Among 8 crystals of space group Cc, we seek a band gap of 0.65 eV, allowing a deviation of 0.10 eV. Calculations with PBEsol in SIESTA proceed one candidate at a time. The geometries rest on PBE, with which we relax each crystal before the calculations reported here. The following table lists the mean atomic mass of each candidate, which is known beforehand.

```
candidate      mean atomic mass (u)
Ge2SiN4                          33
Ga3P2N                           48
Ga3As2P                          65
AlIn2As3                         80
Si2GeN4                          26
SnSiO4                           35
Na3WN3                           42
Al2GaInSb2As2                    79
```

The choice of the next candidate follows a trend seen in earlier results for crystals of space group Cc: a higher mean atomic mass mostly comes with a smaller band gap.

The first candidate is Al2GaInSb2As2, and its band gap comes out as 0.18 eV. Too low a value calls for a lower mean atomic mass. With 65 u, Ga3As2P fits, and its calculation yields 0.68 eV. Here the result agrees with the target of 0.65 eV, which identifies this crystal as the one sought.